### Reaching a set band gap in CdTe (wurtzite) by changing the biaxial strain in the (10-10) plane

The question is at which biaxial strain in the (10-10) plane the band gap of CdTe (wurtzite) reaches 1.220 eV, within 0.003 eV. We answer it with r2SCAN calculations in VASP. Only -1.6, -0.8, 0, +0.8 and +1.6 % are possible settings for a run here.

The first calculation is at +0.8 %, and it gives 1.124 eV. Too low, and with a single point the direction is unclear. A second run at +1.6 % gives 1.047 eV. Drawing a line through the last two points puts the target near −0.20 %. We take 0 %, the closest option, and get 1.201 eV. That step went the right way but not far enough, so we go on to −1.6 %. It gives 1.220 eV. That lands within the tolerance around the target 1.220 eV, and we stop.